Searching crystals that contain cobalt for a wanted formation energy

Here we ask which of 15 crystals that contain cobalt comes within 0.02 eV/atom of a formation energy of −0.43 eV/atom. Calculations with MACE-MPA-0 in MACE are run for one candidate after another. From earlier calculations, we already know the mean nearest-neighbour distance of each candidate. The table below lists these values.

| candidate | structure | mean nearest-neighbour distance (Å) |
|---|---|---|
| Co3RuSi8 | Pm-3m | 2.344 |
| Fe5CoNiPt | P4/mmm | 2.534 |
| CoPd2RuSi8 | P4mm | 2.415 |
| CoNi2Ru | Cmmm | 2.550 |
| GaCoNiCu | F-43m | 2.483 |
| CoPb2TeSe2 | P3m1 | 2.782 |
| CoMoP2 | P-3m1 | 2.291 |
| Al2Tl2CoAu | R-3m | 2.592 |
| ZrHfCo4Si3Ge | Amm2 | 2.367 |
| InFe2Co4Si | R-3m | 2.375 |
| FeCo2Ni4Cu | Pmm2 | 2.491 |
| Nb2AlCo | F-43m | 2.715 |
| TaCo3Ru3W | P4mm | 2.622 |
| MnCoNi9Pt | P4mm | 2.506 |
| Mn3Co2NiSi6 | Cmmm | 2.378 |

Among crystals that contain cobalt, a larger mean nearest-neighbour distance usually goes with a higher formation energy, according to earlier results. This helps us decide which candidate to try next. Our first calculation is for CoPd2RuSi8, with a result of −0.28 eV/atom. The result is above the target. We therefore move to a smaller mean nearest-neighbour distance and try Co3RuSi8 (2.344 Å), which gives −0.43 eV/atom. This crystal matches the target of −0.43 eV/atom, so the search ends after two runs.